A search among crystals of space group R3c for a given minimum direct gap

It is asked which of 12 crystals of space group R3c has a minimum direct gap of 1.44 eV, within 0.10 eV. The minimum direct gap is calculated with LDA in GPAW for one candidate at a time. All calculations were performed on structures that had been relaxed with r2SCAN beforehand. Values of the mean atomic mass, known beforehand for every candidate, are collected in the following table.

<table>
<tr><th>candidate</th><th>mean atomic mass (u)</th></tr>
<tr><td>BiFeO3</td><td>63</td></tr>
<tr><td>Ag3AsSe3</td><td>91</td></tr>
<tr><td>LiNbO3</td><td>30</td></tr>
<tr><td>NaNbO3</td><td>33</td></tr>
<tr><td>Ag3BiS3</td><td>90</td></tr>
<tr><td>CsPbF3</td><td>79</td></tr>
<tr><td>AlGaO3</td><td>29</td></tr>
<tr><td>ZnGeO3</td><td>37</td></tr>
<tr><td>CsGeF3</td><td>53</td></tr>
<tr><td>CsSnF3</td><td>62</td></tr>
<tr><td>Ag3AsO3</td><td>64</td></tr>
<tr><td>YGaO3</td><td>41</td></tr>
</table>

The selection makes use of the observation, from earlier results for crystals of space group R3c, that a higher mean atomic mass is mostly accompanied by a smaller minimum direct gap.

The calculation is first performed for Ag3AsSe3, yielding a minimum direct gap of 1.13 eV.

This result is too low, so a crystal with a lower mean atomic mass is taken next: Ag3BiS3, with a mean atomic mass of 90 u. It gives 1.27 eV.

Since the value falls short of the target, a candidate with a lower mean atomic mass is chosen, namely CsPbF3 (79 u). The calculation yields 3.38 eV.

After three runs, the search was ended without a match. On the basis of the results obtained and the rule that guided the search, the wanted crystal would be expected to have a mean atomic mass between 79 u and 90 u, but none of the untried candidates falls in that interval. The closest result was obtained for Ag3BiS3, with 1.27 eV.